The aim here is to find the strain along [100] under uniaxial stress at which BN (Fmm2) has a minimum direct gap of 4.395 eV, give or take 0.006 eV. Each run uses LDA (VWN) in FLEUR MaX-R8.1. Structure relaxation was done separately, with rev-vdW-DF2, ahead of the calculations reported here. The available settings are limited to -2.4, -1.2, 0, +1.2 and +2.4 %.

Run one is at 0 % and comes out at 4.364 eV. That is below the target, and a single run does not show which way to move, so a second run is made at +2.4 %. It gives 4.296 eV. The last two runs, joined by a straight line, suggest about -1.1 %. At -1.2 %, the nearest setting on offer, the result is 4.394 eV. Close enough to 4.395 eV, so no further runs are needed.